## Which pressure gives ZnO (wurtzite) the wanted minimum direct gap

To find the pressure that gives ZnO (wurtzite) a minimum direct gap of 2.352 eV within 0.004 eV, I ran GLLB-SC calculations in GPAW. Before these calculations, the structures were relaxed with PBEsol, a different method. Settings other than 0, 2, 4, 6 and 8 GPa cannot be run.

The first run, at 0 GPa, gives 2.328 eV.

With the first run at the limit of the range giving a value that was too low, every remaining setting lies on one side of it. Next in line was 4 GPa, which gave 2.378 eV.

The last two runs give a linear estimate of about 1.9 GPa. The next run is at 2 GPa, the nearest setting, and gives 2.353 eV.

This meets the target of 2.352 eV within the tolerance, and the search stops after three runs.